An effective electron mass of 1.1 mₑ, within 0.1 mₑ, is sought among 9 crystals that contain vanadium. Candidates are calculated one after another with WC in SIESTA 5.4.2.

The table lists the candidates with their band gap. The values come from earlier calculations.

| candidate | structure | band gap (eV) |
|---|---|---|
| Sr3V2O8 | R-3m | 3.584 |
| V2O5 | Cm | 1.373 |
| LuScV2O8 | I-4m2 | 2.685 |
| Ta3VO10 | Amm2 | 1.931 |
| Ta2NbVO10 | Amm2 | 1.869 |
| VTlF8 | Amm2 | 1.497 |
| VPO5 | C2/c | 1.262 |
| VZn3N3 | P6_3/mmc | 0.531 |
| Mg3VN3 | Cmcm | 0.541 |

In crystals that contain vanadium, the band gap and the effective electron mass mostly rise together, as earlier results show. Those with a larger band gap thus tend to have a larger effective electron mass. This guided the search.

First, Ta3VO10 is tried. It gives an effective electron mass of 1.3 mₑ.

The value is too high. The search moves to a smaller band gap. Ta2NbVO10, with 1.869 eV, gives 1.1 mₑ.

This crystal is therefore the one sought.